At which strain along [1-100] under uniaxial stress does the volume per atom of LiNbO3 (R3c) come to 10.57 Å³, within 0.01 Å³? This is determined here with PET-MAD-S 1.6 calculations carried out in UPET. Only the settings -0.5, 0, +0.5 and +1 % are available for the runs.

The search begins at 0 %, where the result is 10.53 Å³.

So far the value is too low. Since stretching a crystal usually gives it more volume, the next setting should lie on the side that corrects this, and +0.5 % was chosen. It gave 10.56 Å³. This result lies close enough to the target, so no further runs are needed.